Among 15 crystals that contain oxygen, one with a minimum direct gap of 6.1 eV, within 0.1 eV, was sought. Each candidate was calculated in turn with HSE06@PBE in GPAW. Relaxed structures were taken from prior PBE+D3(BJ) calculations.

The table below gives the known mean atomic mass of each candidate.

```
candidate          mean atomic mass (u)
SrZrI2O2 (P4mm)                      77
CdSn3O4 (P4mm)                       67
MgPbO2 (P4mm)                        66
LiHO (P4/nmm)                         8
ZrCdBr2O2 (P4mm)                     66
SnTeSeO8 (P3m1)                      41
ZrHfSi2O8 (Amm2)                     38
MgSnO2 (Cm)                          44
SI2O6 (C2/c)                         42
Sn3PbO4 (P4mm)                       78
NbI2O (C2)                           91
AlIO (Pmmn)                          57
NaHO (P4/nmm)                        13
ZnPb3O4 (P4mm)                       94
Mg2CdSn3O6 (P4mm)                    51
```

Candidates were chosen using a trend seen in earlier results for crystals that contain oxygen, where a higher mean atomic mass mostly came with a smaller minimum direct gap.

First, AlIO was calculated, giving 3.1 eV. The result was below the target, and the next candidate was chosen with a lower mean atomic mass. This was LiHO (8 u), which gave 6.1 eV. The search ended here, since this crystal was the one being looked for.